The goal is the strain along [110] under uniaxial stress at which SnO2 (rutile) has a density of 6.846 g/cm³, to within 0.008 g/cm³. Each run uses PET-MAD-S 1.6 in UPET. Calculations can be done for -0.8, 0, +0.8 and +1.6 % and for no other setting.

The first setting tried is 0 %. It yields 6.902 g/cm³. Current value: too high. Because stretching a crystal usually lowers its density, we move to +0.8 %. Result: 6.862 g/cm³.

The step helped but fell short. Continuing to +1.6 % gives 6.822 g/cm³. Result of the search: no setting fits. 6.846 g/cm³ sits between the values for the neighbours +0.8 % and +1.6 %, and both are too far off. The nearer is +0.8 %, at 6.862 g/cm³. Joining the two results by a straight line gives about +1.12 %.

Below is every run so far, listed in order of execution.

```
strain (%)  density (g/cm³)
0                     6.902
0.8                   6.862
1.6                   6.822
```